The task is to find, among 11 crystals of three elements, a crystal whose mean nearest-neighbour distance is 2.5637 Å, within 0.0300 Å. Each candidate is calculated in turn with PBEsol as implemented in Quantum ESPRESSO. For all candidates, the mean atomic mass is known in advance, as given in the following table.

| candidate | structure | mean atomic mass (u) |
|---|---|---|
| Mg4TeSe3 | Cm | 58 |
| Sr2VO4 | I4/mmm | 41 |
| AlCu6Rh | P-6m2 | 64 |
| Al8C3N4 | R-3m | 21 |
| ScTaO4 | P2/c | 48 |
| VTlO3 | R-3 | 61 |
| Cd5CuO6 | P31m | 60 |
| Sc6CoTe2 | P-62m | 65 |
| V2MnO6 | C2/m | 28 |
| Fe8Co3Ni | Pm-3m | 57 |
| SrZr3O6 | P4/mmm | 46 |

The choice of the next candidate follows a tendency seen in earlier results for crystals of three elements, where a higher mean atomic mass mostly goes with a larger mean nearest-neighbour distance. For Sr2VO4, the first candidate, the mean nearest-neighbour distance comes out as 2.0783 Å. The result lies below the target. Moving to a higher mean atomic mass, we calculate VTlO3 (mean atomic mass 61 u) and find 1.7802 Å. The result for VTlO3 moved away from the target, against the rule of thumb, so the mean atomic mass is not all that counts. The search continues. With the result below the target, we continue with Sc6CoTe2, whose mean atomic mass is higher at 65 u. It gives 2.8035 Å. The last two results define a straight line that reaches the target at a mean atomic mass of about 64 u. The nearest candidate still available is AlCu6Rh, with 64 u, and its result is 2.5508 Å. This value agrees with the target of 2.5637 Å within the tolerance, so this crystal is the one looked for.